## Finding a crystal with a wanted volume per atom among crystals of three elements

Among 10 crystals of three elements, I looked for one with a volume per atom of 24.496 Å³, within 0.700 Å³, calculating the volume per atom with PBE+D3(BJ) in the unnamed code for one candidate at a time. Each candidate's mean atomic mass, known in advance, is given below:

```
candidate	structure	mean atomic mass (u)
CaCdCl4	P2/m	49.05
ZrHf2Se6	P-31m	102.45
Hf3GeO8	C2/m	61.34
Al4Se3S	P3m1	47.11
AlB2N3	P-6m2	15.10
MgAl2H8	P-3m1	7.85
Hg2AsBr	R3m	139.00
Ga2PN	P-6m2	46.11
TaWS4	Cm	82.17
ScSbTe3	C2/m	109.90
```

Earlier results for crystals of three elements show that those with a higher mean atomic mass mostly have a larger volume per atom. I used this to guide the choice of candidates. The first calculation, for ScSbTe3, gave 28.780 Å³. To bring the value down, the next crystal needed a lower mean atomic mass. I took TaWS4, with 82.17 u, and the result was 17.897 Å³. A straight line through the last two results puts the target at a mean atomic mass of about 98.98 u. Of the candidates left, ZrHf2Se6 comes nearest, at 102.45 u, and it gave 24.308 Å³. That result identifies the crystal I was looking for, and no further candidates were examined.